### Looking through crystals of two elements for a set linear thermal expansion coefficient at 300 K

Here are 16 crystals of two elements. We want one whose linear thermal expansion coefficient at 300 K comes to 25.1 ×10⁻⁶/K, within 0.8 ×10⁻⁶/K. Candidates are calculated one after another with PBEsol in VASP. Earlier calculations already give the shear modulus of each candidate. The table below lists them.

| candidate | structure | shear modulus (GPa) |
|---|---|---|
| TaGa3 | I4/mmm | 86.9 |
| ScPt3 | Cu3Au type | 109.0 |
| Ga2O3 | R-3c | 94.9 |
| ScGa3 | Cu3Au type | 44.3 |
| CuAu3 | Cu3Au type | 36.3 |
| ZrO2 | P2_1/c | 90.6 |
| MgO | rock salt | 127.6 |
| In2S3 | R-3c | 24.8 |
| MgHg | CsCl type | 14.4 |
| LiCd | Fd-3m | 18.0 |
| TaAs2 | C2/m | 104.0 |
| LaBi | rock salt | 28.4 |
| SiGe3 | P-4m2 | 53.4 |
| BaO | NiAs type | 30.1 |
| Pd3Rh | Cu3Au type | 78.4 |
| HfRu | CsCl type | 105.0 |

The choice of candidates draws on a trend seen in crystals of two elements. There, a higher shear modulus mostly goes with a smaller linear thermal expansion coefficient at 300 K. The first candidate is BaO. Its linear thermal expansion coefficient at 300 K comes out at 15.6 ×10⁻⁶/K. The result falls short. We turn to a crystal with a lower shear modulus: MgHg, at 14.4 GPa. Its result is 25.3 ×10⁻⁶/K. This crystal matches 25.1 ×10⁻⁶/K closely enough. The search is over.